**Finding the strain along [001] under uniaxial stress that gives NbW3Se5S3 (Cm) a target volume per atom**

We determine the strain along [001] under uniaxial stress at which the volume per atom of NbW3Se5S3 (Cm) reaches 19.06 Å³ within 0.01 Å³, using PBE+D3(BJ) calculations in VASP. The accessible settings are limited to -1.5, -1, -0.5 and 0 %.

At −0.5 %, the initial calculation yields 19.18 Å³. Because stretching a crystal usually gives it more volume, a result that is too high points to −1.5 % as the next setting. This run gives 19.06 Å³. This lies within the tolerance of the target, so the search ends after two runs.